The question is which of 15 crystals of three elements has a minimum direct gap of 2.01 eV, within 0.10 eV. I calculate the minimum direct gap with PBEsol in VASP 6.6.1, one candidate at a time.

The table below lists the mean atomic mass of each candidate, which is already known.

| candidate | mean atomic mass (u) |
|---|---|
| MgGeO2 (Pmn2_1) | 32.23 |
| Mg2TiO4 (I-42d) | 22.92 |
| Ba2AsCl (R-3m) | 96.26 |
| Pb2P2S7 (C2) | 63.71 |
| Rb2SeCl6 (Fm-3m) | 51.40 |
| Mg3ZnO4 (C2/m) | 25.29 |
| CdGeO3 (R-3) | 46.61 |
| Cs2SiTe4 (P-1) | 114.90 |
| HfGeO4 (C2/m) | 52.52 |
| AlAuS2 (R-3m) | 72.02 |
| CaSnO2 (P4mm) | 47.70 |
| CsAs4F13 (I-4) | 37.75 |
| NaAgCl2 (P-3m1) | 50.44 |
| La2TiO5 (Pnma) | 50.71 |
| La3CI5 (P-1) | 118.14 |

The choice follows a trend from earlier results for crystals of three elements: a higher mean atomic mass mostly comes with a smaller minimum direct gap.

I start with Mg2TiO4, which gives 4.30 eV. That is too high, so I take a crystal with a higher mean atomic mass next: AlAuS2, whose mean atomic mass is 72.02 u. It gives 2.00 eV. This lies within the tolerance, so the search ends with this crystal after two runs.